### Setting the pressure to obtain a target maximum zone-centre phonon frequency without LO shift for CoSO4 (Cmcm)

Our question concerns CoSO4 (Cmcm): what pressure brings its maximum zone-centre phonon frequency without LO shift to 1221.1 cm⁻¹, give or take 1.0 cm⁻¹? To find out, we run r2SCAN calculations in the unnamed plane-wave code. Keep in mind that runs are available only at 0, 1.5, 3 and 4.5 GPa, so the answer has to be one of these values.

We begin with a run at 0 GPa, which gives 1217.6 cm⁻¹. Run one took an extreme setting and fell short. Settings on one side are all that is left. Trying 1.5 GPa gives 1224.4 cm⁻¹. The search ends without a match. The neighbouring settings 0 GPa and 1.5 GPa give results on either side of the target of 1221.1 cm⁻¹, but neither falls within the tolerance. The closer of the two is 1.5 GPa, with 1224.4 cm⁻¹, and a straight line between the two results would reach the target at about 0.8 GPa.